### The volume per atom of V2Zn2O7 (C2/m) as a function of biaxial strain in the (001) plane: work so far

The question for V2Zn2O7 (C2/m) is at which biaxial strain in the (001) plane its volume per atom reaches 11.58 Å³, within 0.03 Å³. We answer it with r2SCAN calculations in VASP. The calculations can be done at -4.5, -3, -1.5 and 0 % and at no other settings.

A first run at 0 % yields 12.12 Å³.

Our current value was too high. Physics helps here: stretching a crystal usually gives it more volume. That fixes the side of the next setting, -1.5 %, and the run there gave 11.94 Å³.

A linear estimate from the two most recent runs gives about -4.5 %. The nearest available setting is -4.5 %, which yields 11.59 Å³.

That result falls inside the tolerance, and the search ends after three runs.

The table below lists all runs described above, in the order in which they were made.

```
strain (%)  volume per atom (Å³)
0                          12.12
-1.5                       11.94
-4.5                       11.59
```